The task is to find a crystal with a Fermi velocity of 2.437 ×10⁵ m/s, within 0.300 ×10⁵ m/s, among 14 crystals that contain cadmium. Calculations run one by one with WC in FLEUR MaX-R8.1. Structures come from an earlier relaxation with PBE.

Already available for all candidates: the mean atomic mass.

| candidate | structure | mean atomic mass (u) |
|---|---|---|
| Cd2AsCl | R-3m | 84 |
| La2CdGe | Amm2 | 116 |
| La2CdSi | Amm2 | 105 |
| La2CdPb | Amm2 | 149 |
| Li2CdPb | Heusler | 83 |
| Cd2TeS | P4/mmm | 96 |
| GaCdGeH | P3m1 | 64 |
| YCd2 | P6/mmm | 105 |
| LiMgCd | half-Heusler | 48 |
| La2CdSn | Amm2 | 127 |
| Li2LaCd | Heusler | 66 |
| SmCd | CsCl type | 131 |
| CdSnTeSe | R3m | 109 |
| La2GaCd | Amm2 | 115 |

Earlier results for crystals that contain cadmium show a trend. Those with a higher mean atomic mass mostly have a lower Fermi velocity. This guides the choice of the next candidate.

The search starts with La2CdGe, which gives 1.992 ×10⁵ m/s. Too low. So the next pick has a lower mean atomic mass. CdSnTeSe, with 109 u, gives 4.882 ×10⁵ m/s. The two latest results on a straight line point to a mean atomic mass near 115 u. Of the remaining crystals, La2GaCd is closest, with 115 u. It gives 2.445 ×10⁵ m/s. The target was 2.437 ×10⁵ m/s. This crystal meets it. No further candidates are needed.